Adjusting pressure to reach a specified volume per atom in GaAlAs2 (P3m1)

At which pressure does the volume per atom of GaAlAs2 (P3m1) reach 20.353 Å³, within 0.090 Å³? Calculations with PBEsol+D3(BJ) in VASP are used to find it. Runs are possible at 0, 2, 4 and 8 GPa only.

A first calculation at 0 GPa yields 22.163 Å³. Because pressure lowers the volume per atom, a value that is too high calls for a move toward 4 GPa. That run gives 21.138 Å³. The last two results, joined by a straight line, reach the target at about 7.1 GPa. At 8 GPa, the nearest available setting, the result is 20.317 Å³. This matches the target within tolerance. Three runs in total.

The following table gives all runs in the order in which they were carried out.

| pressure (GPa) | volume per atom (Å³) |
|---|---|
| 0 | 22.163 |
| 4 | 21.138 |
| 8 | 20.317 |